# Searching crystals of space group Cmmm that contain oxygen for a wanted density

The question is which of 12 crystals of space group Cmmm that contain oxygen has a density of 7.414 g/cm³, within 0.200 g/cm³. It is answered by calculating the density of the candidates one by one, with MACE-MPA-0+D3(BJ) in MACE. The mean atomic mass of each candidate is already known and is listed in the following table.

```
candidate   mean atomic mass (u)
TaBiO4                     75.65
GeSnO4                     42.56
SrCaZr2O6                  40.61
TiSiO4                     23.32
SiSn3O8                    42.68
Ta2O5                      63.13
BaSrO4                     48.16
Y3TaO7                     50.88
Ba2Br2O                    90.09
HfTi2Pb3O9                 69.32
VAlO4                      23.65
Ti2SnPb3O9                 65.34
```

In earlier results for crystals of space group Cmmm that contain oxygen, crystals with a higher mean atomic mass mostly showed a higher density. Candidates are therefore picked with this trend in mind.

First, TiSiO4 is calculated, and a value of 4.257 g/cm³ is found. The value is too low. The next candidate is therefore Ta2O5, whose mean atomic mass of 63.13 u is higher, and 7.459 g/cm³ is found for it. The crystal that was sought has thus been found.